We want to find the share of Pb replaced by Ba at which PbSO3 (Pnma) has a lattice parameter a of 8.076 Å, give or take 0.020 Å. To get there, we run PBEsol in Quantum ESPRESSO. Keep in mind that the choices are 0, 25, 50, 75 and 100 %. We can't do a run at any other setting.

The first run, at 0 %, gives 7.878 Å. Too low on the first try, and that was at the end of the range, so there is nothing further in that direction. We go to 50 %, which comes out at 8.088 Å. This is close enough to 8.076 Å, within the tolerance, so the search is done after two runs.